Which of 9 crystals of space group Cmmm that contain molybdenum has a Debye temperature of 406 K, within 5 K? We calculate the Debye temperature for one candidate at a time, using EAM in LAMMPS.

Earlier calculations provide a useful starting point. The table lists the volume per atom of every candidate.

\begin{tabular}{lr}
\hline
candidate & volume per atom (Å³) \\
\hline
TaW4Mo3 & 16.029 \\
TaWMo4 & 16.011 \\
WMo & 15.845 \\
Ta5Mo & 17.555 \\
TiMo7 & 15.829 \\
TiMo3 & 16.041 \\
TiTaMo4 & 16.174 \\
TaMo & 16.637 \\
ZrTaMo & 18.334 \\
\hline
\end{tabular}

We can make use of earlier results for crystals of space group Cmmm that contain molybdenum. In those, the volume per atom and the Debye temperature mostly move in opposite directions, so a larger volume per atom points to a lower Debye temperature. The first candidate is TaMo, which gives 338 K. Too low. To bring the value up, we move to a smaller volume per atom. The next candidate is TiMo7 with 15.829 Å³, and it gives 447 K. The last two results define a straight line. It reaches the target at a volume per atom of roughly 16.133 Å³, so we take TiTaMo4, with 16.174 Å³. The result is 404 K. We are now within the tolerance, so this is the crystal the search was meant to find.